## Density of Mg (hcp) as a function of biaxial strain in the (0001) plane

For Mg (hcp), the biaxial strain in the (0001) plane is varied until the density is within 0.008 g/cm³ of 1.760 g/cm³. The runs use PET-OMAD-S in UPET. Only the following settings can be computed: -3, -1.5, 0, +1.5 and +3 %.

A first run at 0 % yields 1.801 g/cm³. The last result is too high. Given that stretching a crystal usually lowers its density, the search moves to +3 %. This setting yields 1.726 g/cm³. Fitting a straight line to the last two results puts the target near +1.6 %. The run is made at +1.5 %, the nearest available setting, giving 1.763 g/cm³. The value falls inside the tolerance, which ends the search.